## Which biaxial strain in the (11-20) plane gives the target maximum zone-centre phonon frequency without LO shift in CdSe (wurtzite)

At which biaxial strain in the (11-20) plane does the maximum zone-centre phonon frequency without LO shift of CdSe (wurtzite) reach 189.0 cm⁻¹, to within 0.6 cm⁻¹? Calculations with PBE+D3(BJ) in CP2K 2026.2 answer this. Calculations are limited to -1.6, -0.8, 0, +0.8 and +1.6 %.

The first run, at +0.8 %, gives 183.3 cm⁻¹.

Too low. The direction is not yet known, so a second run is made at +1.6 %. It gives 180.0 cm⁻¹.

On a linear estimate the target lies at about −0.58 %. The nearest setting that can be used is −0.8 %. It gives 188.9 cm⁻¹.

That meets the target: at −0.8 % the value is 188.9 cm⁻¹, against 189.0 cm⁻¹, after three runs.

Summary of every run, earliest first.

| strain (%) | max. phonon at Γ, no LO shift (cm⁻¹) |
|---|---|
| 0.8 | 183.3 |
| 1.6 | 180.0 |
| −0.8 | 188.9 |